We ask which of 14 crystals that contain tin has a maximum zone-centre phonon frequency without LO shift of 123.7 cm⁻¹, within 20.0 cm⁻¹. We compute the maximum zone-centre phonon frequency without LO shift for one candidate at a time with optB88-vdW in SIESTA 5.4.2. The table below lists the known mean atomic mass of each candidate.

```
candidate             mean atomic mass (u)
BaSn2PbO6 (Amm2)                      67.8
SnCN2 (R-3m)                          39.7
SnPb3O (Pm-3m)                       151.3
Mg4SiSnO8 (F-43m)                     26.6
Ag3Sn (Cu3Au type)                   110.6
CuSnO2 (P4mm)                         53.6
CoCuAgSn (Pmmm)                       87.3
Mg2Sn (antifluorite)                  55.8
SiSn (wurtzite)                       73.4
PtSnS4 (P2/m)                         73.7
Y2SnPbO6 (R32)                        60.0
ZrSnS4 (P2/m)                         56.4
ZrSnCl6 (P-31m)                       52.8
MgAgPdSn (F-43m)                      89.3
```

The choice of candidates follows a trend in earlier results for crystals that contain tin. There, a higher mean atomic mass mostly comes with a lower maximum zone-centre phonon frequency without LO shift.

The search begins with SiSn. Its maximum zone-centre phonon frequency without LO shift is 341.6 cm⁻¹. The result is too high. We therefore pick a crystal with a higher mean atomic mass: CoCuAgSn, at 87.3 u. It gives 208.4 cm⁻¹. A linear estimate from the last two results suggests a mean atomic mass near 96.1 u. The closest remaining candidate is MgAgPdSn, with 89.3 u. Its result is 213.9 cm⁻¹. The result for MgAgPdSn moved away from the target, against the rule of thumb. The mean atomic mass is therefore not the only factor. The search continues. Since the value is above the target, we try Ag3Sn, with a higher mean atomic mass of 110.6 u. This gives 147.3 cm⁻¹. This exceeds the target. The next candidate has a higher mean atomic mass. We choose SnPb3O, with 151.3 u, which yields 129.4 cm⁻¹. This lies within the tolerance, so this crystal is the one looked for.